Among 12 crystals that contain tin, you look for a shear modulus of 130.11 GPa, with a tolerance of 4.00 GPa. The calculations run one by one in the unnamed plane-wave code with r2SCAN.

The following table shows, for each candidate, the mean nearest-neighbour distance that earlier calculations report.

| candidate | structure | mean nearest-neighbour distance (Å) |
|---|---|---|
| SiGeSn2O8 | P2/m | 1.88 |
| MgScGaSnN4 | Pm | 2.01 |
| Mg2Sn | antifluorite | 2.93 |
| Ti6AlSnC2 | Fm-3m | 2.27 |
| SiSn5C6 | P31m | 2.05 |
| MgSnO3 | R-3 | 2.04 |
| LiCo2Sn | Heusler | 2.54 |
| SnP | rock salt | 2.78 |
| Ti4Fe8SnC3 | Pm-3m | 2.35 |
| Si5Sn3 | P-43m | 2.48 |
| HfSiGeSnO8 | Cmm2 | 1.86 |
| Ca6SiSnN2 | Fm-3m | 2.62 |

Among crystals that contain tin, those with a larger mean nearest-neighbour distance mostly have a lower shear modulus in earlier results, and this guides our choice. The search begins with SnP. The calculation yields a shear modulus of 40.25 GPa. That is too low, so the next candidate has a smaller mean nearest-neighbour distance: HfSiGeSnO8, with 1.86 Å. It gives 129.72 GPa. The value is close enough to 130.11 GPa, so this crystal is the answer.